## A target Young's modulus among crystals that contain tin

Which of 17 crystals that contain tin has a Young's modulus of 204.39 GPa, within 8.00 GPa? We calculate the Young's modulus for one candidate at a time with MACE-MPA-0 in MACE 0.3.16. The table below gives the mean nearest-neighbour distance for each candidate, as obtained in earlier calculations.

```
candidate          mean nearest-neighbour distance (Å)
Sn4S7O (R3m)                                      2.46
Li9Sn4 (P6_3/mmc)                                 2.80
BeAg2SnSe4 (I-4)                                  2.40
KLuSn2O6 (P4/mmm)                                 2.18
Hf2Sn3O10 (Cmmm)                                  2.09
SiGe4SnN8 (Pm)                                    1.83
Ge6SnPb (Pm)                                      2.53
Ge3SnPb2 (I-4m2)                                  2.71
Ba2SnPbO6 (Fm-3m)                                 2.28
Na2SnO3 (Cmcm)                                    2.09
Sn3P4 (P-43m)                                     2.56
NiAuSn8 (C222)                                    2.75
Si6GeSn (R3m)                                     2.42
Cu2Ag10Sn3Sb (Pm)                                 2.90
KSn2BiO6 (P4/mmm)                                 2.20
HfSnS4 (Imma)                                     2.57
Si5SnC6 (Pm)                                      1.91
```

Previous results for crystals that contain tin point to a simple trend, in which those with a larger mean nearest-neighbour distance mostly have a lower Young's modulus. The choice of candidates follows this trend.

For the first candidate, Ge3SnPb2, the calculation gives 35.40 GPa. The value is too low. Hf2Sn3O10 has a smaller mean nearest-neighbour distance, namely 2.09 Å, so it comes next, giving 233.64 GPa. Drawing a straight line through the last two points, we expect the target at a mean nearest-neighbour distance of roughly 2.18 Å. KLuSn2O6, with 2.18 Å, is nearest among those left. Its result is 209.94 GPa. This crystal meets the target of 204.39 GPa within the tolerance, which ends the search after three runs.